The task is to find which of 10 crystals that contain aluminium has a shear modulus of 30.11 GPa, within 4.00 GPa. We shall calculate the shear modulus with LDA in SIESTA, taking one candidate after another.

Here is the volume per atom of each candidate, as found in earlier calculations.

```
candidate     structure  volume per atom (Å³)
AlP         zinc blende                20.182
AlBAs2            P-4m2                17.893
AlIn2P3           I-4m2                23.357
Al2InSb3          I-4m2                30.286
AlCdS2F          P4/mmm                15.693
AlIn2As3          I-4m2                25.981
AlIn2N3           I-4m2                13.400
AlCo          CsCl type                10.905
Al2Au      antifluorite                17.722
ScAlN2           P4/mmm                 9.711
```

Earlier results for crystals that contain aluminium show that those with a larger volume per atom mostly have a lower shear modulus. We use this to guide our choice.

We start with AlCo, whose shear modulus comes out as 126.96 GPa. Since the value is too high, we look for a larger volume per atom. AlIn2P3 has 23.357 Å³, and its result is 37.68 GPa. If we draw a straight line through the last two results, the target falls at a volume per atom of roughly 24.413 Å³. The closest remaining candidate is AlIn2As3 (25.981 Å³), which gives 32.09 GPa. This is within the tolerance, so this crystal is the one we were looking for.